The question considered is which biaxial strain in the (100) plane brings the minimum direct gap of Zn2SiGeN4 (Pc) to 3.85 eV, with a tolerance of 0.01 eV. It is answered by HSE06@PBE calculations in GPAW. The crystal structures were relaxed beforehand with PBE. The search is restricted to the computed settings, namely -0.5, 0, +0.5 and +1 %.

The first run, at 0 %, gives 3.87 eV.

Being too high, the result calls for a second run. With no direction known from one run, +0.5 % is chosen, giving 3.84 eV.

The result is close enough to 3.85 eV, so no further runs are needed. The search took two runs.

Between the calculated points, the value of 3.85 eV itself corresponds to approximately +0.333 %.